**NaMgAs (P4/nmm): matching a target band gap by varying the biaxial strain in the (001) plane**

We searched for the biaxial strain in the (001) plane that gave NaMgAs (P4/nmm) a band gap of 0.73 eV, within 0.01 eV. The calculations used LDA in FLEUR. Before these calculations, the structures were relaxed with PBE. The answer had to come from runs at -2.4, -1.2, 0, +1.2 and +2.4 %. Those were the only settings allowed.

The search began at 0 %, which gave 0.79 eV. That was too high. One run did not show which way to go, so we tried +1.2 %. It gave 0.76 eV.

We drew a straight line through the last two results. It hit the target near +2.4 %. We ran the closest setting, +2.4 %, and got 0.72 eV. The result was close enough to the target of 0.73 eV. The search ended after three runs.